## Finding the right share of Hf replaced by Zr for a target lattice parameter a of HfC (rock salt)

We want to find the share of Hf replaced by Zr at which HfC (rock salt) has a lattice parameter a of 4.6429 Å, to within 0.0040 Å. The calculations use r2SCAN in the unnamed code. In this set of calculations, runs are possible at 0, 25, 50, 75 and 100 % and nowhere in between.

Starting at 25 %, we obtain 4.6582 Å. That is too high, and one run cannot tell us which way to go, so we try 0 % next. It gives 4.6404 Å. This is within the tolerance, and no further runs are needed. Interpolated between the runs, the setting for exactly 4.6429 Å comes out near 3.5 %.